The task is to find the strain along [1-100] under uniaxial stress at which the volume per atom of W3MoS8 (P-6m2) reaches 17.08 Å³, within 0.01 Å³. Each run is a GFN1-xTB calculation in tblite 0.8.0. Calculations can be performed at -0.5, 0, +0.5 and +1 % only.

The search starts at +1 %, where the result is 17.25 Å³. 0 % is chosen next because the value is too high and stretching a crystal usually gives it more volume. The calculation returns 17.14 Å³.

A straight line through the last two runs reaches the target at about -0.55 %. The nearest available setting is -0.5 %, which gives 17.08 Å³. The target of 17.08 Å³ is met within the tolerance after three runs.